### Biaxial strain in the (0001) plane and the minimum direct gap of Ge3N4 (P6_3/m)

For Ge3N4 (P6_3/m), which biaxial strain in the (0001) plane gives a minimum direct gap of 2.9 eV within 0.1 eV? Calculations with HSE06 in VASP decide. The geometries used here come from a relaxation with PBEsol. Runs can be made only at -1.2, 0, +1.2 and +2.4 %.

First run, at 0 %: 3.5 eV. Above the target, with no direction known from a single run. Run 2, at -1.2 %: 3.7 eV.

Since the last step went the wrong way, the next run is on the other side, at +2.4 %. Result: 2.9 eV. This is within the tolerance, and the search ends.